Selection of a crystal from films that contain iron by its net spin moment per atom

The question is which of 11 films that contain iron has a net spin moment per atom of 1.863 μB, within 0.060 μB. The net spin moment per atom is calculated for one candidate at a time with AM05 in SIESTA 5.4.2. The structures used were not relaxed with the present method but had been relaxed earlier with PBEsol.

From earlier calculations, density of states near the Fermi level is available for every candidate and is given in the table below.

| candidate | crystal structure | film | DOS within 0.2 eV of the Fermi level (states/eV per atom) |
|---|---|---|---|
| KFe2As2(101) | I4/mmm | 3.6 Å | 0.6 |
| Fe2Co(010) | Fmmm | 6.0 Å | 0.9 |
| VAlFeCo(110) | F-43m | 6.0 Å | 0.8 |
| Fe3Ni2(100) | C2/m | 5.7 Å | 1.1 |
| FePt(110) | P4/mmm | 7.6 Å | 1.1 |
| MnFeCo2Ni2Pt2(110) | – | 8 Å, Fe at the surface | 1.1 |
| LaFeGe3(100) | I4mm | 4.3 Å | 0.8 |
| FeCo3(001) | C2/c | 4.0 Å | 1.3 |
| FeNi(110) | P4/mmm | 8.7 Å | 0.9 |
| Fe3CoNiPd(010) | Amm2 | 3.6 Å | 1.1 |
| Fe2Ni3Pt3(111) | – | 8 Å, Pt at the surface | 0.8 |

Among films that contain iron, density of states near the Fermi level and net spin moment per atom mostly rise together according to earlier results. This trend was used to pick the next candidate.

Starting with LaFeGe3(100), a value of 0.472 μB is found. This is too low, so a crystal with a higher density of states near the Fermi level is taken next: FeCo3(001), with a density of states near the Fermi level of 1.3 states/eV per atom. It gives 1.863 μB. The search therefore stops here, since this is the crystal that was sought.